Tuning TiPt3Se7S (P3m1) to a chosen volume per atom by varying the biaxial strain in the (11-20) plane

Our aim is a volume per atom of 20.87 Å³ for TiPt3Se7S (P3m1), within 0.07 Å³. The setting to vary is the biaxial strain in the (11-20) plane, and each run is a PBE+D3(BJ) calculation in the unnamed code. Runs can be done at -2.4, -1.2, 0, +1.2 and +2.4 %, but not at any setting in between or beyond.

A first calculation at 0 % yields 20.13 Å³. Physics helps here: stretching a crystal usually gives it more volume. As the current value is too low, we move to +1.2 %. The result is 20.49 Å³. A linear estimate from the last two runs points to about +2.5 %. We use +2.4 %, the nearest setting we can run, and obtain 20.85 Å³. That meets the target of 20.87 Å³. The search is complete after three runs.